# A search over crystals of space group I4/mmm that contain palladium for a target bulk modulus

We have 12 crystals of space group I4/mmm that contain palladium. We want one with a bulk modulus of 94 GPa, give or take 5 GPa. Each candidate is calculated separately with MACE-MPA-0 in MACE 0.3.16.

We start from what earlier calculations give us. That is the volume per atom of every candidate, listed below.

```
candidate	volume per atom (Å³)
Hg4Pd5	18.14
BaCaPd4As4	20.75
Fe2Pd	13.44
Ni5Pd3	12.72
CuPd3	14.71
PrPd2Sb2	23.00
Ni2Pd	12.52
Co3Pd2	12.93
V4Pd5	14.53
K2PdF4	17.85
MnCo5Pd2	12.45
AlPd8	15.20
```

Here is a rule of thumb for crystals of space group I4/mmm that contain palladium. When the volume per atom is larger, the bulk modulus is mostly lower. Earlier results support this, and we use it to choose.

1. First up is Co3Pd2, which gives 173 GPa.
2. Too high. We move to Hg4Pd5, whose volume per atom is larger at 18.14 Å³. That gives 95 GPa.

This is close enough to 94 GPa. So this crystal is the one we wanted.